PBE+D3(BJ) calculations in CP2K are used to identify, among 9 films with (11-20) faces, a crystal whose surface energy equals 1.24 J/m² within 0.04 J/m². One candidate is calculated at a time. Values of the mean nearest-neighbour distance from earlier calculations are given below for all candidates.

| candidate | crystal structure | film | mean nearest-neighbour distance (Å) |
|---|---|---|---|
| ZnCdSeS(11-20) | R3m | 6.1 Å | 2.380 |
| Sr2Ag2PbAs(11-20) | P-6m2 | 7.1 Å | 2.862 |
| AlGaInSb3(11-20) | P3m1 | 4.4 Å | 2.676 |
| Al2AsP(11-20) | R3m | 7.9 Å | 2.367 |
| Al3CuAg(11-20) | P3m1 | 6.3 Å | 2.531 |
| NaLaO2(11-20) | R-3m | 5.4 Å | 2.343 |
| CdSiAs2(11-20) | R3m | 4.1 Å | 2.385 |
| CaCdAsBr(11-20) | P-6m2 | 4.8 Å | 2.736 |
| InN(11-20) | wurtzite | 3.6 Å | 2.086 |

The choice of candidates is guided by earlier results for films with (11-20) faces, in which those with a larger mean nearest-neighbour distance mostly show a lower surface energy. NaLaO2(11-20) is calculated first and gives 1.47 J/m². As the result is too high, Al3CuAg(11-20) is calculated next, its mean nearest-neighbour distance of 2.531 Å being larger. It yields 1.25 J/m². This result is within the tolerance, so this crystal was identified as the one sought.